**Biaxial strain in its plane and the minimum optical phonon frequency of WPI (single layer)**

Using the unnamed code with r2SCAN, runs for WPI (single layer) at different values of biaxial strain in its plane are made until the minimum optical phonon frequency comes within 1.0 cm⁻¹ of 94.5 cm⁻¹. Only -3, -1.5, 0, +1.5 and +3 % are available as settings for the runs.

First run at −1.5 %: 86.8 cm⁻¹. That is too low, and one run does not show which way to move, so a second run goes at −3 %. It gives 94.5 cm⁻¹. This meets the tolerance. Search finished.